For GdScO3 (Pnma), we want the share of Gd replaced by Y at which its Debye temperature equals 528.92 K within 5.00 K. Runs with PBEsol in the unnamed code settle this. Calculations were possible only at 0, 25, 50, 75 and 100 %.

The first run, at 75 %, gives 573.66 K. This is too high, but a single point does not show the direction, so we make a second run at 100 %. The result is 600.80 K. Going by a straight line through the last two runs, the target lies at about 34 %. So the next run is at 25 %, the nearest possible setting, which gives 528.90 K. The result is within the tolerance, so the search is complete after three runs in total.